Which of 10 crystals that contain lithium has a bulk modulus of 29 GPa, within 1 GPa? The bulk modulus is calculated with PW91 in SIESTA, one candidate at a time. From earlier calculations, the candidates have the following values of volume per atom:

```
candidate  structure  volume per atom (Å³)
Li4ZrTi3        I4mm                19.120
Li3Bi          Fm-3m                19.257
LiAg       CsCl type                15.688
Li2ZrTi         Imma                20.041
LiMg       CsCl type                20.268
Na3LiBr4       P-43m                33.833
Li3P           Fm-3m                13.476
Li4Zr3Ti        I4mm                20.824
Li3As          Fm-3m                14.642
LiNbO3           R3c                10.942
```

Among crystals that contain lithium, a larger volume per atom has mostly gone with a lower bulk modulus in earlier results, and the search uses this as a guide.

For the first candidate, LiAg, the bulk modulus comes out as 47 GPa. Too high, so the search moves to a larger volume per atom. The choice is LiMg, with 20.268 Å³, which gives 29 GPa. This is the crystal that was looked for, and the search stops here.